## Pressure as a means of setting the c-axis phonon-limited electron mobility at 300 K of SnS2 (CdI2 type)

At which pressure does the c-axis phonon-limited electron mobility at 300 K of SnS2 (CdI2 type) come to 84 cm²/(V s), within 3 cm²/(V s)? This question is addressed by PBE+D3(BJ) calculations performed with Quantum ESPRESSO. Mobilities combine HSE06 bands (VASP) with GGA electron–phonon couplings (Quantum ESPRESSO). The search is restricted to the discrete settings 0, 0.5, 1 and 1.5 GPa.

The search begins at 0 GPa, where the value is 65 cm²/(V s).

With the extreme setting yielding an insufficient value in the first run, the remaining candidates all lie on a single side. The subsequent calculation at 0.5 GPa returns 83 cm²/(V s). As this matches 84 cm²/(V s) within the tolerance, the procedure is complete after two runs.